**Finding the biaxial strain in its plane that gives GeSe (single layer) the wanted ionisation energy**

Using GPAW with PBEsol, I searched for the biaxial strain in its plane at which the ionisation energy of GeSe (single layer) comes to 4.62 eV, within 0.03 eV. The settings we could run are -1, 0, +1 and +2 %. Nothing in between was computed.

The first calculation, at 0 %, gives 4.27 eV. Below target. To see which way to go, the next run is at -1 %, with 4.10 eV. The last two runs, joined by a straight line, hit the target at roughly +2.1 %. +2 % is the nearest setting I can use, and it gives 4.60 eV. Close enough to the target of 4.62 eV. Done after three runs.

All runs described above are collected in the table below, in run order.

| strain (%) | ionisation energy (eV) |
|---|---|
| 0 | 4.27 |
| -1 | 4.10 |
| 2 | 4.60 |